Volume per atom of Sn4TeSeS2 (C2/m) against biaxial strain in the (100) plane, aiming for a target value

This search looks for the biaxial strain in the (100) plane giving Sn4TeSeS2 (C2/m) a volume per atom of 27.762 Å³, with a tolerance of 0.020 Å³. Each run is an optB88-vdW calculation in VASP. Worth bearing in mind that runs are limited to -0.5, 0, +0.5 and +1 %.

A first calculation at 0 % comes out at 27.500 Å³. Because stretching a crystal usually gives it more volume, and the current value is too low, +1 % is the setting to try next. It gives 27.751 Å³. This meets the target of 27.762 Å³ to within the tolerance, and the search ends.